For a set of 12 bismuth-doped crystals, a candidate with a substitution energy of 1.773 eV, within 0.300 eV, was sought. The calculations were performed with the unnamed plane-wave code and r2SCAN+D3(BJ)-ATM, one candidate at a time.

Values of the distance to the site's neighbours are available from earlier calculations for all candidates and are collected in the following table.

```
candidate   crystal structure                      defect  mean distance to neighbours (Å)
PtTeS                   P-3m1  Bi-doped, cell of 24 atoms                            2.766
Sb2AsS2                  C2/m  Bi-doped, cell of 30 atoms                            2.861
MgGeP2                  I-42d  Bi-doped, cell of 40 atoms                            2.758
ZrO2                   rutile  Bi-doped, cell of 24 atoms                            2.213
ScTaO4                   P2/c  Bi-doped, cell of 24 atoms                            2.096
Mg2GeO4                spinel  Bi-doped, cell of 56 atoms                            2.088
Sr3Ti2O7               I4/mmm  Bi-doped, cell of 48 atoms                            2.144
CdCu2SnSe4              I-42m  Bi-doped, cell of 32 atoms                            2.754
TiTe2               CdI2 type  Bi-doped, cell of 27 atoms                            3.008
CdSnO3                   Pnma  Bi-doped, cell of 40 atoms                            2.178
In2Ge2O7                 C2/m  Bi-doped, cell of 33 atoms                            2.080
TiTaCN                    R3m  Bi-doped, cell of 28 atoms                            2.349
```

The choice of the next candidate was based on earlier results for bismuth-doped crystals, according to which a larger distance to the site's neighbours is mostly accompanied by a lower substitution energy.

The search was started with Bi-doped ScTaO4, giving 8.114 eV. The result lay above the target. Accordingly, a candidate with a larger distance to the site's neighbours was selected, namely Bi-doped PtTeS (2.766 Å), which gave 0.183 eV. As the value was too low, Bi-doped CdCu2SnSe4 was taken next because of its smaller distance to the site's neighbours of 2.754 Å. A value of 1.072 eV was obtained. The value being below the target, the next candidate was Bi-doped TiTaCN, which has a smaller distance to the site's neighbours (2.349 Å). It gave 7.550 eV. The search did not yield the wanted crystal. According to the rule followed and the results collected, its distance to the site's neighbours should lie between 2.349 Å and 2.754 Å. No candidate that remains untried has a distance to the site's neighbours in this interval. The closest result was obtained for Bi-doped CdCu2SnSe4, for which 1.072 eV was computed.